# Setting the share of Sr replaced by Ba for a given band gap of SrSnO3 (Imma)

It is to be determined at which share of Sr replaced by Ba a band gap of 1.62 eV ± 0.06 eV is obtained for SrSnO3 (Imma). PBEsol calculations are run in GPAW 26.7.0 for this. No settings other than 0, 25, 75 and 100 % are accessible for the runs.

First, 100 % is tried. This gives 0.74 eV.

Too low a value was returned by the first run, made at an extreme setting. This left settings on a single side, of which 25 % was taken next. It gave 1.64 eV.

With this, the target of 1.62 eV is met within the tolerance, and the search is ended.